The aim is to determine the biaxial strain in the (100) plane for which Si4Ge2SnC3 (Imm2) attains a volume per atom of 16.518 Å³, within a tolerance of 0.030 Å³. The calculations are carried out in tblite with GFN1-xTB. Calculations are available only at the following settings: -1, -0.5, 0, +0.5 and +1 %.

A first calculation at 0 % returns 16.334 Å³. So far the result is too low. It is known that stretching a crystal usually gives it more volume. The search therefore moves to +1 %, which yields 16.592 Å³.

Linear estimation from the two latest results suggests a setting of about +0.71 %. The nearest one available, +0.5 %, returns 16.460 Å³. Although the target of 16.518 Å³ lies between the results for +0.5 % and +1 %, two adjacent settings, neither result is within the tolerance, and no further setting remains. Of the two, +0.5 % is closer, with 16.460 Å³. A linear estimate places the target at about +0.72 %.